### Uniaxial stress of GaIn4As4P (R3m) as a function of strain along [0001] under uniaxial stress

PET-OMat-S calculations with UPET locate the strain along [0001] under uniaxial stress giving GaIn4As4P (R3m) a uniaxial stress of 1.1 GPa (tolerance 0.2 GPa). Calculations are available only at -2.4, -1.2, +1.2 and +2.4 %.

We begin at -1.2 % and obtain -1.1 GPa. The value is too low. Since more stretching needs more tensile stress, the next setting is +2.4 %, which gives 2.2 GPa. Linear estimation puts the target at about +1.2 %. The nearest setting available is +1.2 %, giving 1.1 GPa. This is within tolerance of the target, and no further runs are needed.